**Adjustment of the strain normal to the plane of Ca2Mn2N (P4/mmm) by variation of the biaxial strain in the (001) plane**

Sought is the biaxial strain in the (001) plane at which Ca2Mn2N (P4/mmm) has a strain normal to the plane of −0.67 % (within 0.09 %). Calculations with CHGNet 0.3.0 in the chgnet package are used for this. Runs can be performed at the following settings only: -1, -0.5, +0.5 and +1 %.

The first run is made at −0.5 %, and 0.40 % is obtained. Because a crystal that is stretched in a plane usually gets thinner across it, a value that is too high indicates on which side the next setting should lie. The setting +1 % was taken and yielded −1.02 %.

A straight line through the last two runs reaches the target at about +0.63 %. The nearest available setting, +0.5 %, gives −0.69 %. The target of −0.67 % is reached within the tolerance. No further settings were tried.